Strain along [001] under uniaxial stress and the volume per atom of RbNaH2O2 (Pm)

For RbNaH2O2 (Pm), which strain along [001] under uniaxial stress gives a volume per atom of 15.49 Å³, within 0.02 Å³? Each run is a PBEsol calculation in ABINIT 10.8.3. The calculations can be done at -3, -2, -1 and 0 % and at no other setting.

Start at 0 %. Result: 15.76 Å³.

Because stretching a crystal usually gives it more volume and the current value is too high, the next setting to try is -2 %. This yields 15.49 Å³. The tolerance is met. The search stops here.